Calculations with optB88-vdW in SIESTA 5.4.2 were used to find at which pressure the lattice parameter a of Sr2HfTiO6 (P4/mmm) came to 4.0164 Å, within 0.0020 Å. The available settings were limited to 0, 1.5, 3, 4.5 and 6 GPa, and no runs were made at other values.

The run at 0 GPa came first and gave 4.0506 Å. It was known that pressure usually shortens the lattice parameters. As the value was too high, 3 GPa was chosen next, and it gave 4.0275 Å. From the last two runs, a linear estimate placed the target at roughly 4.4 GPa. The nearest setting available was 4.5 GPa, which gave 4.0167 Å. This was within the tolerance, and the search ended.